For Sr2CaHf2O7 (I4mm), the pressure that gives a mean nearest-neighbour distance of 2.1412 Å, within 0.0010 Å, is sought with PET-MAD-S 1.6 calculations in UPET 0.3.1. Available settings for runs: 0, 1.5, 3 and 4.5 GPa, and none in between.

The first run, at 0 GPa, gives 2.1606 Å. The value so far is too high. Since pressure usually brings the atoms closer together, the next run uses 3 GPa, which gives 2.1470 Å. On a straight line through the last two points, the target lies at about 4.3 GPa. A run at the nearest setting, 4.5 GPa, gives 2.1406 Å. The result lies within tolerance, and the search is complete after three runs.

Every run described, listed in order:

| pressure (GPa) | mean nearest-neighbour distance (Å) |
|---|---|
| 0 | 2.1606 |
| 3 | 2.1470 |
| 4.5 | 2.1406 |